To find which of 11 crystals that contain vanadium has a density of 8.405 g/cm³ within 0.300 g/cm³, I calculated the candidates one by one with PBE in VASP 6.6.1. The mean atomic mass of each candidate is already known and is listed in the following table.

| candidate | structure | mean atomic mass (u) |
|---|---|---|
| NaVP2S7 | C2 | 33 |
| LiVC2O6 | R32 | 18 |
| TaNbV2C4 | P4/mmm | 53 |
| VW4Si10 | I4/mmm | 71 |
| Li2ScVO4 | P2/m | 22 |
| Ta2NbV2C5 | Immm | 62 |
| TiV2WS8 | C2/m | 49 |
| TaV4RuO12 | Cmmm | 38 |
| Ta3V8W | R3m | 95 |
| TiTa2VO8 | Imm2 | 49 |
| ZrTi2VSi4 | Pmmm | 44 |

For crystals that contain vanadium, earlier calculations show that the density mostly rises with the mean atomic mass: a higher mean atomic mass usually comes with a higher density. This guided my choice. The density of Ta2NbV2C5, the first candidate, is 9.782 g/cm³. To bring the result down, I turned to TaNbV2C4, which has a lower mean atomic mass of 53 u. Its result is 8.559 g/cm³. That is within the tolerance of the target, and I stopped the search at this crystal.